The task is to tune the biaxial strain in the (001) plane for Mn2SiGe (P2_1) until its mean nearest-neighbour distance is 2.3108 Å, give or take 0.0010 Å. Each run is a PBEsol calculation in the unnamed code. Runs are possible only at -1.6, -0.8, 0, +0.8 and +1.6 %.

We start at 0 %. The result is 2.3045 Å. We try +0.8 % next, because the value is too low and stretching a crystal usually moves its atoms apart. The run gives 2.3112 Å. Close enough. The search stops after two runs.